Among 9 point defects in crystals that contain hydrogen, we look for one that reaches a maximum gap near the Fermi level of 4.809 eV, within 0.090 eV, calculating each candidate with PBE in Quantum ESPRESSO.

Earlier calculations provide the following values of the distance to the site's neighbours for the candidates.

| candidate | crystal structure | defect | mean distance to neighbours (Å) |
|---|---|---|---|
| CsHSO4 | P2_1/c | F-doped, cell of 28 atoms | 1.723 |
| CsAlH4 | Pnma | Co-doped, cell of 24 atoms | 1.545 |
| Ca2HN | P-3m1 | O-doped, cell of 36 atoms | 2.425 |
| RbLi2H3 | P-3m1 | 25% Mg | 2.215 |
| Cs4HI2F | Cmmm | Cl-doped, cell of 32 atoms | 3.311 |
| AsH4F | P6_3mc | Se-doped, cell of 36 atoms | 1.495 |
| InHF2 | P4/mmm | Sn-doped, cell of 32 atoms | 1.789 |
| Li4ZnH3N3 | Imm2 | In-doped, cell of 44 atoms | 2.240 |
| LiHF2 | R-3m | S-doped, cell of 32 atoms | 1.449 |

Earlier results for point defects in crystals that contain hydrogen show that those with a larger distance to the site's neighbours mostly have a smaller maximum gap near the Fermi level, and this guides the choice of the next candidate.

1. We begin with Cl-doped Cs4HI2F and obtain 2.921 eV.
2. A smaller distance to the site's neighbours should raise the value, so we try O-doped Ca2HN (2.425 Å) and find 1.633 eV.
3. The value for O-doped Ca2HN moves the wrong way. Clearly the distance to the site's neighbours is not all that counts. Since the value is too low, we choose S-doped LiHF2, with a smaller distance to the site's neighbours of 1.449 Å. The calculation gives 4.774 eV.

This crystal is therefore the one the search looks for.